The question is which of 11 crystals of space group Pm that contain carbon has a formation energy of 0.3154 eV/atom, within 0.0700 eV/atom. The formation energy is calculated with PBE in VASP 6.6.1, one candidate at a time.

Earlier calculations supply the volume per atom of the candidates, which the table below collects.

```
candidate,volume per atom (Å³)
SiSnC,18.055
Ta3Nb3C5N,12.025
Si3GeC2,13.820
TaNb2CN2,11.777
HfTiCN,11.115
Ge3Sn4C,26.462
Hf4V2C3N3,11.161
HfTaC2,11.819
LiAgCO3,12.599
HfTa2NbV2C4,12.330
Si5C3,12.838
```

The choice is guided by earlier results for crystals of space group Pm that contain carbon, in which the formation energy is mostly higher where the volume per atom is larger.

1. First, Hf4V2C3N3 is calculated, giving -1.1484 eV/atom.
2. Since the result is too low, Ge3Sn4C is taken next, with its larger volume per atom of 26.462 Å³. It gives 0.3956 eV/atom.
3. Too high. Moving to a smaller volume per atom, the next candidate is SiSnC (18.055 Å³), which gives 0.6134 eV/atom.
4. Against expectation from the volume per atom, the result for SiSnC lies further from the target. Further candidates follow. Since the result lies above the target, the next candidate should have a smaller volume per atom. The choice is Si5C3 (12.838 Å³), giving 0.2509 eV/atom.

After four runs, Si5C3 gives 0.2509 eV/atom and so meets the target.